Which of 14 films that contain antimony has an electron affinity of 4.06 eV, within 0.04 eV? The electron affinity is calculated for one candidate at a time with WC in GPAW 26.7.0. The structures used here are those obtained from an earlier relaxation with PBEsol. The table below lists the band gap of each candidate, taken from previous calculations.

| candidate | crystal structure | film | band gap (eV) |
|---|---|---|---|
| Sb4Te5Se(010) | C2/m | 4.2 Å | 1.138 |
| InSb(10-10) | wurtzite | 4.0 Å | 1.206 |
| GaInSb2(11-20) | P3m1 | 6.7 Å | 0.503 |
| GaBSb2(11-20) | R3m | 8.0 Å | 0.369 |
| SrCd2Sb2(11-20) | – | 9 Å, Sb at the surface | 0.684 |
| SrCd2SbAs(11-20) | – | 9 Å, As at the surface | 0.454 |
| AlIn2Sb3(100) | I-4m2 | 9.1 Å | 0.735 |
| In3SbAsP(010) | Imm2 | 10.9 Å | 0.546 |
| AlSb(11-20) | wurtzite | 6.5 Å | 0.520 |
| Ga4SbAsN2(11-20) | – | 7 Å, Sb at the surface | 0.568 |
| Sb4Te3Se3(010) | C2/m | 4.2 Å | 1.321 |
| BiSb(11-20) | R3m | 6.7 Å | 0.188 |
| Ga3SbAsP(010) | Imm2 | 4.1 Å | 0.910 |
| GaBSbAs(11-20) | R3m | 7.7 Å | 0.558 |

In earlier results for films that contain antimony, the band gap and the electron affinity mostly move in opposite directions, so that a larger band gap tends to accompany a smaller electron affinity. This informs the choice of candidate. For the first candidate, Ga3SbAsP(010), the electron affinity comes out as 3.75 eV. Since the value falls short of the target, the next candidate has a smaller band gap. This is Ga4SbAsN2(11-20) (0.568 eV), which yields 4.07 eV. The search concludes with Ga4SbAsN2(11-20), which gives 4.07 eV. In all, two runs were made.